# Finding the pressure that gives CaMg2Bi2 (P-3m1) a chosen density

Using PBEsol in VASP 6.6.1, we will search for the pressure at which the density of CaMg2Bi2 (P-3m1) comes to 6.00 g/cm³, allowing a deviation of 0.03 g/cm³. Keep in mind that runs can only be done at the following settings: 0, 1, 2 and 4 GPa.

Starting at 0 GPa, the result is 5.71 g/cm³. So far the value is too low. Since pressure raises the density, the next setting should lie on the side this points to, so we try 1 GPa. It gives 5.85 g/cm³. From the last two runs, a linear estimate puts the target at roughly 2.1 GPa. We take 2 GPa, the nearest available setting, and obtain 5.99 g/cm³. This result is close enough to the target of 6.00 g/cm³, and the search stops here after three runs.